# MgZnSeS (P3m1): the biaxial strain in the (0001) plane required for a prescribed mean nearest-neighbour distance

For MgZnSeS (P3m1), we searched for the biaxial strain in the (0001) plane yielding a mean nearest-neighbour distance of 2.449 Å within 0.001 Å, with each run calculated at the r2SCAN level in GPAW 26.7.0. Runs can be carried out only at 0, +1, +2 and +3 %, with no intermediate settings.

At 0 %, the initial run returns 2.429 Å. So far the value is too low. It is known that stretching a crystal usually moves its atoms apart, and the search therefore continues with +1 %, for which we obtain 2.439 Å.

A straight line through the last two runs reaches the target at about +2.0 %. The nearest available setting is +2 %, which gives 2.448 Å. The value is within the tolerance, which ends the search.

A full record of these runs, arranged in the order in which they were performed, is given in the table that follows.

```
strain (%)  mean nearest-neighbour distance (Å)
0                                         2.429
1                                         2.439
2                                         2.448
```